For FeS2 (Pa-3), the aim is to locate the pressure at which the lattice parameter a equals 5.24 Å within 0.01 Å. The runs below were done with PBEsol in VASP 6.6.1. Calculations for this entry are available only at 0, 5, 10, 15 and 20 GPa.

The search begins at 0 GPa, where the result is 5.33 Å.

So far the result is too high. It is known that pressure usually shortens the lattice parameters, so 10 GPa is the natural next step, and it gives 5.24 Å.

The value is close enough to the target of 5.24 Å, which ends the search after two runs.